Search over biaxial strain in the (0001) plane for the maximum zone-centre phonon frequency without LO shift of SiGe (wurtzite)

For SiGe (wurtzite), the biaxial strain in the (0001) plane giving a maximum zone-centre phonon frequency without LO shift of 450.92 cm⁻¹, within 2.00 cm⁻¹, was sought. The runs used Tersoff in LAMMPS. Runs were available for -2.4, -1.6, -0.8 and 0 %, and only for these.

The first run, at −0.8 %, gave 455.46 cm⁻¹. The value was above the target. With one run only the direction was unknown, so −2.4 % was tried next, giving 473.20 cm⁻¹. The previous step led away from the target, so a run at 0 %, on the opposite side, followed, giving 446.55 cm⁻¹. The closest result was 446.55 cm⁻¹, obtained with 0 %. No setting fell within the tolerance: the neighbouring settings −0.8 % and 0 % gave results on either side of 450.92 cm⁻¹, and a straight line between them reached it at about −0.39 %.